The task is to find which of 16 crystals that contain tin has an effective hole mass of 0.992 mₑ, within 0.090 mₑ. The effective hole mass is calculated for one candidate at a time, with revTPSS in VASP 6.6.1. Earlier calculations supply the band gap. The table gives it for every candidate.

| candidate | band gap (eV) |
|---|---|
| La2Sn2O7 (Fd-3m) | 2.90 |
| HfSnO4 (I4_1/a) | 3.10 |
| ZrTiSn2O6 (P4mm) | 1.05 |
| Sn3As4 (P-43m) | 0.57 |
| TiSi2SnO8 (Pmmm) | 1.37 |
| Mg4SiSnO8 (P3m1) | 2.96 |
| HfSnPb2O6 (P4/mmm) | 2.44 |
| ZrGe2SnO6 (R3m) | 2.35 |
| Mg2TiSnO6 (P4/mmm) | 1.05 |
| SnPb4Te5 (I4/mmm) | 0.54 |
| Si3SnO8 (C2/m) | 3.43 |
| Ge2SnO6 (C2/c) | 2.31 |
| ZnCdSnO3 (Pmm2) | 0.40 |
| Li2SnTeO6 (R3) | 2.09 |
| TiGe2SnO6 (P4/mmm) | 1.56 |
| SnSiO4 (Pmmm) | 1.66 |

The candidates are crystals that contain tin. For such crystals that contain tin, earlier results link a larger band gap with a larger effective hole mass in most cases. The choice relies on this link.

A first calculation for Si3SnO8 gives 1.299 mₑ. The result is too high. Next comes HfSnO4, with a smaller band gap of 3.10 eV. Its value is 1.932 mₑ. With HfSnO4, the result drifted away from the target. So the band gap is only a rough guide. The search goes on. Being too high, the result points towards a smaller band gap, so Ge2SnO6 is tried next. Its band gap is 2.31 eV, and it yields 2.625 mₑ. The value for Ge2SnO6 lies further off than before. Other things besides the band gap matter. The search proceeds. Since the value is too high, the next choice is ZnCdSnO3, whose band gap of 0.40 eV is smaller. It yields 0.933 mₑ. That is the crystal looked for. No further candidates are needed.